Finding a chosen electron affinity in one of the sheets that contain selenium

The task is to find a crystal with an electron affinity of 3.65 eV, within 0.06 eV, among 8 sheets that contain selenium. Calculations run one by one with PW91 in GPAW.

The band gap of each candidate is known from earlier calculations. The table below lists them.

```
candidate   band gap (eV)
ZrSe2               0.509
ZrHf2Se6            0.585
MoSe2               1.419
W3MoSe8             1.473
PtSe2               1.339
WSe2                1.532
ZrHf2Se3S3          0.877
TiSeS               0.583
```

For sheets that contain selenium, earlier results link band gap and electron affinity. A larger band gap mostly means a smaller electron affinity. The next candidate is chosen on that basis.

Starting candidate: ZrSe2, with 5.17 eV. The value is too high, so the search moves to a larger band gap. PtSe2 has 1.339 eV, and its result is 4.43 eV. Too high. So the next pick has a larger band gap. W3MoSe8, with 1.473 eV, gives 3.75 eV. By a straight line through the last two points, the target lies at a band gap of about 1.493 eV. The next pick is WSe2 (1.532 eV), which gives 3.63 eV. The target was 3.65 eV. This crystal meets it. No further candidates are needed.